Among 12 crystals of two elements, one with a density of 2.92 g/cm³, within 0.50 g/cm³, was sought. Candidates were calculated one after another with PBE, using the unnamed code.

The following table gives the known mean atomic mass of each candidate.

| candidate | structure | mean atomic mass (u) |
|---|---|---|
| InP | P4mm | 72.90 |
| Re2Br | antifluorite | 150.77 |
| TiC | Cmmm | 29.94 |
| CuOs | Cm | 126.89 |
| HgS | zinc blende | 116.33 |
| B3P | Pm-3m | 15.85 |
| Zr3H | Cu3Au type | 68.67 |
| Os3H2 | P6/mmm | 114.54 |
| Sn4H | I4/mmm | 95.17 |
| KRu | rock salt | 70.08 |
| TiH4 | P6/mmm | 10.38 |
| ScAl3 | Amm2 | 31.48 |

For crystals of two elements, earlier results indicated that the density was mostly higher where the mean atomic mass was higher. This rule guided the search.

The search began with Os3H2, which gave 17.87 g/cm³. Since the value exceeded the target, the next candidate was TiH4, with a lower mean atomic mass of 10.38 u. Its result was 2.80 g/cm³. This was the crystal sought, and the search ended after two runs.